For KTcO4 (I4_1/a), find the pressure at which the volume per atom comes to 14.487 Å³ within 0.200 Å³. Each run is a calculation with MACE-MPA-0 in MACE 0.3.16. The setting must be one of 0, 3, 6, 9 and 12 GPa, as no other runs are possible.

At 0 GPa, the first run gives 18.810 Å³.
Next step: 3 GPa, chosen because the value is too high and pressure lowers the volume per atom. This run gives 16.581 Å³.
The straight line through the last two points meets the target near 5.8 GPa. Next, then, is 6 GPa, with 15.349 Å³.
Drawing a straight line through the last two results puts the target at about 8.1 GPa, so 9 GPa is run next and gives 14.511 Å³.
That result is close enough to the target of 14.487 Å³, and the search stops after four runs.